Finding the shear strain between [001] and [100] at which Zn4CdSe4S (Imm2) reaches a target band gap

The band gap of Zn4CdSe4S (Imm2) depends on the shear strain between [001] and [100]. Using PBE in GPAW 26.7.0, we search for the setting that brings it to 1.18 eV, within 0.01 eV. The crystal structures had been relaxed with r2SCAN before these calculations. Calculations can be carried out only at the following settings: 0, +1.2, +2.4 and +3.6 %.

A first calculation is made at +1.2 %. The result is 1.21 eV. Too high so far. To find out which way the value moves, we try +2.4 % and obtain 1.18 eV. With this value the target of 1.18 eV is met within the tolerance, and the search is finished.